The pressure at which Si2Ge (Imma) has a density of 3.510 g/cm³ (tolerance 0.010 g/cm³) is determined from a series of PET-OMat-S calculations with UPET 0.3.1. Calculations are available only at 0, 1.5, 3, 4.5 and 6 GPa.

An initial calculation at 0 GPa gives 3.332 g/cm³. It is known that pressure raises the density. As the value so far is too low, the search continued with 3 GPa. The result was 3.455 g/cm³. A straight line through the last two runs reaches the target at about 4.3 GPa. The nearest available setting is 4.5 GPa, which gives 3.511 g/cm³. This satisfies the tolerance for the target value 3.510 g/cm³, and the search ends after three runs.